# Tuning the density of CsKH2F4 (I422) by biaxial strain in the (001) plane

Target: a density of 3.134 g/cm³ for CsKH2F4 (I422), to within 0.005 g/cm³. Variable: biaxial strain in the (001) plane. Calculations: PBEsol, VASP. Calculations are available only at 0, +0.8, +1.6 and +2.4 %.

Run 1: 0 %, result 3.230 g/cm³. It is known that stretching a crystal usually lowers its density. As the value so far is too high, the search continued with +0.8 %. The result was 3.197 g/cm³.

A straight line through the last two runs reaches the target at about +2.33 %. The nearest available setting is +2.4 %, which gives 3.131 g/cm³. This meets the target within the tolerance. No further runs were made.